**Finding the share of In replaced by Ga that gives ScIn3O6 (R3) a wanted formation energy**

For ScIn3O6 (R3), we look for the share of In replaced by Ga that brings the formation energy to −2.3403 eV/atom, within 0.0100 eV/atom. Each setting is calculated with WC, using SIESTA 5.4.2. Possible runs are restricted to the settings 0, 33.3, 66.7 and 100 %.

At 0 % the result is −2.1195 eV/atom. Next run: 66.7 %, which gives −2.2572 eV/atom. It was chosen because the first run used a setting at one end of the range and gave too high a value, so all remaining candidates lie on one side. The change went the right way, so we go on to 100 %. The result is −2.3383 eV/atom. With this, the target −2.3403 eV/atom is met within the tolerance. The search is complete.